# Strain normal to the plane of LuNbSi2O8 (I-4m2) as a function of biaxial strain in the (001) plane

Question: at which biaxial strain in the (001) plane does the strain normal to the plane of LuNbSi2O8 (I-4m2) reach 2.1 %, within 0.2 %? We answer this with LDA calculations in GPAW. Runs can be done at -3, -1.5, +1.5 and +3 % and nowhere else. Any answer has to come from one of these settings.

The first run, at -1.5 %, gives 1.0 %. The search stands at a value that is too low. It is known that a crystal that is stretched in a plane usually gets thinner across it. Following that, the next setting is -3 %. It gives 2.1 %. That is close enough to 2.1 %. We stop after two runs.